Finding a chosen elastic constant C12 among crystals of space group I-4m2

The target is an elastic constant C12 of 46.0 GPa, within 1.0 GPa. There are 12 crystals of space group I-4m2 to choose from. Candidates are calculated one by one, using Stillinger-Weber in LAMMPS 22 Jul 2025. We start from known values. Earlier calculations give the mean nearest-neighbour distance of all candidates, listed here.

| candidate | mean nearest-neighbour distance (Å) |
|---|---|
| Zn4CdS5 | 2.3668 |
| Hg5TeSe4 | 2.6543 |
| Cd3TeS2 | 2.5861 |
| Cd2HgSeS2 | 2.5501 |
| Zn2CdTe2Se | 2.5975 |
| Zn2Cd3TeS4 | 2.4622 |
| Zn5Se4S | 2.4275 |
| Zn3TeS2 | 2.4202 |
| Zn2HgTe3 | 2.6731 |
| Hg5Te3Se2 | 2.7083 |
| Zn5Te2SeS2 | 2.4710 |
| Zn5TeS4 | 2.3929 |

For crystals of space group I-4m2, earlier results link two properties. When the mean nearest-neighbour distance is larger, the elastic constant C12 is mostly lower. The search follows this trend.

The first candidate is Zn2Cd3TeS4. Its elastic constant C12 comes out at 41.5 GPa. The value is too low. The next crystal, Zn3TeS2, has a smaller mean nearest-neighbour distance: 2.4202 Å. It gives 62.3 GPa. Too high. The next candidate needs a larger mean nearest-neighbour distance. That is Zn5Se4S, at 2.4275 Å. Its result is 45.4 GPa. This is the crystal we were looking for.